Looking through hydrogen interstitials in crystals that contain carbon for a given defect formation energy

Which of these 15 hydrogen interstitials in crystals that contain carbon has a defect formation energy of -0.8 eV, within 0.2 eV? I answered this with PBEsol calculations in the unnamed code, one candidate after another. Below is the maximum shift of a host atom of each candidate, taken from earlier calculations.

\begin{tabular}{lrrr}
\hline
candidate & crystal structure & defect & max. shift of a host atom (Å) \\
\hline
TaNbC2 & R-3m & H interstitial, cell of 29 atoms & 0.154 \\
C & diamond & H interstitial, cell of 55 atoms & 0.356 \\
Hf2Ti4C3N3 & Cm & H interstitial, cell of 25 atoms & 0.091 \\
ZrHfCN & R3m & H interstitial, cell of 29 atoms & 0.095 \\
Ti4TaC4 & I4/m & H interstitial, cell of 37 atoms & 0.047 \\
TaW2Mo2C5 & P3m1 & H interstitial, cell of 41 atoms & 0.035 \\
Si3C & Imm2 & H interstitial, cell of 41 atoms & 0.051 \\
Si3GeSnC3 & R3m & H interstitial, cell of 33 atoms & 0.295 \\
GeSiC2 & P3m1 & H interstitial, cell of 37 atoms & 0.441 \\
HfTaC2 & R-3m & H interstitial, cell of 29 atoms & 0.084 \\
Si3CO8 & C2 & H interstitial, cell of 25 atoms & 0.955 \\
Si2GeSnC2 & I-4m2 & H interstitial, cell of 31 atoms & 0.676 \\
Hf6C5 & C2/m & H interstitial, cell of 34 atoms & 0.019 \\
Ti6AlSiC4 & P-6m2 & H interstitial, cell of 49 atoms & 0.154 \\
CaB3C3 & R3m & H interstitial, cell of 29 atoms & 0.581 \\
\hline
\end{tabular}

I rely on a trend seen in earlier results for hydrogen interstitials in crystals that contain carbon: those with a larger maximum shift of a host atom mostly have a higher defect formation energy.

1. The first candidate is the H interstitial in TaNbC2, and its defect formation energy comes out as 1.6 eV.
2. Too high, so I move to a smaller maximum shift of a host atom and pick the H interstitial in Hf6C5 (0.019 Å). The result is -0.9 eV.

This crystal meets the target within the tolerance, and I stopped after two runs.